Selecting one of the crystals that contain strontium by its density of states near the Fermi level

Which of 8 crystals that contain strontium has a density of states near the Fermi level of 0.32 states/eV per atom, within 0.01 states/eV per atom? The density of states near the Fermi level is calculated one candidate at a time with WC in SIESTA. The geometries used here come from a prior PBE relaxation.

Known values of the mean atomic mass for all candidates:

```
candidate            mean atomic mass (u)
SrRu2PbO6 (I-42m)                    59.3
SrCuO2 (Cmcm)                        45.8
Sr2TiNbO6 (P4/mmm)                   41.2
BaSrRu2O6 (P4/mmm)                   52.3
Sr2ZrRuO6 (C2/m)                     46.4
SrHfFe2O6 (R32)                      47.4
BaSrCrBiSe6 (F-43m)                  96.0
SrCaTiNbO6 (F-43m)                   36.4
```

For crystals that contain strontium, a higher mean atomic mass mostly goes with a higher density of states near the Fermi level. The choice of candidate follows this.

SrHfFe2O6 is calculated first. The density of states near the Fermi level is 0.55 states/eV per atom.

This is too high. A crystal with a lower mean atomic mass is next: SrCaTiNbO6, with 36.4 u. It gives 0.20 states/eV per atom.

From a straight line through the last two points, the target lies near a mean atomic mass of 40.2 u. We take Sr2TiNbO6, at 41.2 u, and get 0.20 states/eV per atom.

The result falls short of the target. We move to Sr2ZrRuO6, with a higher mean atomic mass of 46.4 u, and get 0.27 states/eV per atom.

Result: none found. The search rule and the data collected place the mean atomic mass of the wanted crystal between 46.4 u and 47.4 u. Every candidate not yet tried lies outside this range. The closest value was Sr2ZrRuO6's, at 0.27 states/eV per atom.